Finding the share of Cl replaced by I at which LiCl (rock salt) reaches a target bulk modulus

In this protocol the share of Cl replaced by I is varied until the bulk modulus of LiCl (rock salt), calculated with PBEsol in Quantum ESPRESSO, matches 24.28 GPa within 0.60 GPa. Runs are available at 0, 25, 50, 75 and 100 % and at no other setting.

We begin at 0 %, where the calculation yields 35.13 GPa. With the first run placed at the outermost setting and its result above the target, every remaining candidate lies on one side. The next step is 25 %, and it gives 29.77 GPa. The linear estimate from the last two runs places the target at roughly 51 %, so the next run is made at 50 %, the nearest setting available. It gives 26.37 GPa. A linear estimate based on the two latest runs puts the target near 65 %. Running at 75 %, the nearest available setting, we obtain 24.11 GPa. This lies within the tolerance around the target of 24.28 GPa, so the search ends here after four runs.

For reference, all runs are summarized below in the order in which they were made.

| share replaced (%) | bulk modulus (GPa) |
|---|---|
| 0 | 35.13 |
| 25 | 29.77 |
| 50 | 26.37 |
| 75 | 24.11 |